**A wanted volume per atom for HfN (rock salt), reached by changing the pressure**

This search looks for the pressure that gives HfN (rock salt) a volume per atom of 10.94 Å³, within 0.02 Å³. All runs use LDA in GPAW. The choice is limited to 0, 3, 6 and 12 GPa. Runs at other settings are not possible.

Run 1, at 0 GPa: 11.15 Å³. The value so far is too high. It is known that pressure lowers the volume per atom. So the next setting is 6 GPa. It gives 10.94 Å³. The target was 10.94 Å³. This result is within the tolerance. No further runs are needed.